We are given 13 crystals of space group R3m and need one with a minimum direct gap of 4.891 eV, to within 0.200 eV. Candidates are calculated one by one using HSE06@PBE in GPAW. Structural relaxation was not part of these runs: it had been done before with r2SCAN.

The table gives the known mean atomic mass of the candidates.

```json
[
  {"candidate": "RbGeI3", "mean atomic mass (u)": 107.76},
  {"candidate": "KGeI3", "mean atomic mass (u)": 98.49},
  {"candidate": "AlBiO3", "mean atomic mass (u)": 56.79},
  {"candidate": "Ga2AsP", "mean atomic mass (u)": 61.34},
  {"candidate": "GaBN2", "mean atomic mass (u)": 27.14},
  {"candidate": "RbBrO3", "mean atomic mass (u)": 42.67},
  {"candidate": "RbClO3", "mean atomic mass (u)": 33.78},
  {"candidate": "ZrHfPb2O6", "mean atomic mass (u)": 78.01},
  {"candidate": "ZrGeC2", "mean atomic mass (u)": 46.97},
  {"candidate": "KSiAsO", "mean atomic mass (u)": 39.53},
  {"candidate": "CsGeI3", "mean atomic mass (u)": 117.25},
  {"candidate": "GeSnTeS", "mean atomic mass (u)": 87.75},
  {"candidate": "Mg2TeSe", "mean atomic mass (u)": 63.80}
]
```

For crystals of space group R3m, a higher mean atomic mass mostly goes with a smaller minimum direct gap, as earlier results show. We use this to choose.

To start, we take KGeI3, which gives 1.395 eV.

Too low, then. Next is ZrGeC2, whose mean atomic mass of 46.97 u is lower, and it yields 1.974 eV.

As the value falls short of the target, the next candidate should have a lower mean atomic mass. This is GaBN2, at 27.14 u, which gives 4.785 eV.

Here we have found the crystal in question, and no further run is needed.